**Locating a target effective electron mass within crystals of space group Cm**

This search determines which of 11 crystals of space group Cm reaches an effective electron mass of 0.053 mₑ within 0.010 mₑ. The effective electron mass is obtained with LDA in SIESTA, for one candidate per run. Values of band gap for all candidates are available from earlier calculations and are given in the table.

```
candidate,band gap (eV)
ZnHgS2,0.6
AlGaO3,3.4
Cd6Te4SeS,0.3
Mg2ZnCdS4,2.2
CaMg2CdS4,2.6
Zn2SeS,1.8
AlGaSe3,0.6
Cd4TeSe2S,0.5
GaAlSb2,0.5
AlGaS3,1.2
Si2Sn2SO7,0.5
```

Earlier results for crystals of space group Cm show that those with a larger band gap mostly have a larger effective electron mass. This guides the choice of candidates.

Candidate 1: Si2Sn2SO7. Calculated effective electron mass: 0.293 mₑ.

To lower the result, Cd6Te4SeS is chosen, whose band gap is smaller (0.3 eV). Its value is 0.048 mₑ.

The value lies within the tolerance around the target of 0.053 mₑ, so this crystal is the one sought.